This entry tracks the search for the share of O replaced by S that brings the mean nearest-neighbour distance of ZrO2 (Pnma) to 2.255 Å, within 0.010 Å, using SevenNet-l3i5 calculations in SevenNet 0.13.0. Runs exist for 0, 25, 62.5, 75 and 100 % and for no other settings.

The first run, at 0 %, gives 2.175 Å. At the end of the range, the first run gave a value that is too low. That leaves settings on one side only. Next is 25 %, which gives 2.256 Å. This lands within the tolerance around the target of 2.255 Å, so no further runs are needed.